Problem: at which share of Si replaced by Ga does the lattice parameter a of NiSi (P2_13) reach 4.4740 Å, within 0.0010 Å? I answer this with PBEsol calculations in VASP 6.6.1. For the calculations, I am limited to 0, 6.25, 12.5 and 25 %.

My first calculation is at 0 %, and the result is 4.4691 Å.

I began with the setting at the end of the range. The value there is too low, so the remaining candidates all lie on one side, and I continue with 6.25 %, which gives 4.4742 Å.

The result lies within the tolerance, and I end the search.

Interpolating between the runs, I would expect exactly 4.4740 Å at about 6.00 %.